**Selection of a crystal by shear modulus from crystals of the Cu3Au type**

One candidate at a time, PET-OMAD-S calculations in UPET 0.3.1 give the shear modulus of 13 crystals of the Cu3Au type, until one reaches 59 GPa within 2 GPa. Earlier calculations provide the volumes per atom below for the candidates.

```
candidate,volume per atom (Å³)
LaSn3,26.60
LuPd3,16.28
AlCu3,11.96
Ag3Pb,19.31
AlAu3,16.44
AlAg3,16.21
Pd3Pb,16.48
CaPb3,28.75
NiCu3,11.02
CaTl3,26.99
LiLa3,30.82
LuPt3,16.41
AuPd3,15.12
```

Among crystals of the Cu3Au type, a larger volume per atom has mostly gone with a lower shear modulus in earlier results. The search uses this as a guide. The first candidate is CaPb3, with a shear modulus of 15 GPa. The value is below the target. A candidate with a smaller volume per atom, Pd3Pb at 16.48 Å³, gives 51 GPa. Linear estimation from the last two results suggests a volume per atom near 13.75 Å³. Among the remaining crystals, AuPd3 with 15.12 Å³ is closest and gives 40 GPa. With AuPd3, the result moved away from the target despite its volume per atom. The volume per atom is thus only a partial guide, and the search proceeds. Since the value falls short of the target, NiCu3 follows, with a smaller volume per atom (11.02 Å³) and a result of 58 GPa. The result is within tolerance, and the search ends with this crystal after four runs.